Screening of crystals that contain cobalt for a target density of states at the Fermi level

Among 11 crystals that contain cobalt, one with a density of states at the Fermi level of 0.951 states/eV per atom, within 0.040 states/eV per atom, was sought. The density of states at the Fermi level was calculated for one candidate at a time with FLEUR at the LDA (VWN) level. Prior to these calculations, the structures were relaxed with PBEsol. The following table lists the candidates together with their known mean atomic mass.

<table>
<tr><th>candidate</th><th>structure</th><th>mean atomic mass (u)</th></tr>
<tr><td>CoPt2Si6</td><td>Immm</td><td>69</td></tr>
<tr><td>La2TiCoO6</td><td>Fm-3m</td><td>48</td></tr>
<tr><td>CoPd2Si6</td><td>Immm</td><td>49</td></tr>
<tr><td>Lu2TiCoO6</td><td>Fm-3m</td><td>55</td></tr>
<tr><td>TiCoCu2</td><td>P4mm</td><td>58</td></tr>
<tr><td>Gd2MnCoPb2</td><td>P-4m2</td><td>140</td></tr>
<tr><td>HfVCoSi2</td><td>I-4m2</td><td>69</td></tr>
<tr><td>Ta3Co3SiGe2</td><td>P-6</td><td>99</td></tr>
<tr><td>MnCo</td><td>P4/mmm</td><td>57</td></tr>
<tr><td>CoNi2Si6</td><td>Immm</td><td>38</td></tr>
<tr><td>Mn2FeCo</td><td>P4/mmm</td><td>56</td></tr>
</table>

Since, for crystals that contain cobalt, a higher mean atomic mass has mostly been accompanied by a higher density of states at the Fermi level in earlier results, candidates are chosen with this in view.

CoPt2Si6 was calculated first, yielding a density of states at the Fermi level of 0.158 states/eV per atom.

The value falls short of the target. Accordingly, Gd2MnCoPb2, whose mean atomic mass is higher at 140 u, was calculated next and yielded 1.023 states/eV per atom.

Since the last result was too high, a candidate with a lower mean atomic mass was taken. For Ta3Co3SiGe2 (99 u), 0.750 states/eV per atom was obtained.

The search was stopped after three runs. As follows from the results collected and the rule applied, the wanted crystal should have a mean atomic mass between 99 u and 140 u. No candidate in this interval remains to be tried. Of the values obtained, 1.023 states/eV per atom for Gd2MnCoPb2 came closest to 0.951 states/eV per atom.